For SiGe (P-3m1), the thickness of a hydrogen-capped film with (11-20) faces that gives a band gap of 1.06 eV within 0.08 eV is determined with PBEsol, using VASP 6.6.1. The calculations were performed on structures relaxed in advance with PBE. No settings other than 4, 5.9, 7.9 and 9.9 Å can be used for runs.

The first run, at 7.9 Å, gives 1.35 eV. The value lies above the target. To establish the direction, a further run is made at 9.9 Å, which gives 1.04 eV. This lies within the tolerance of the target, and the search is stopped here.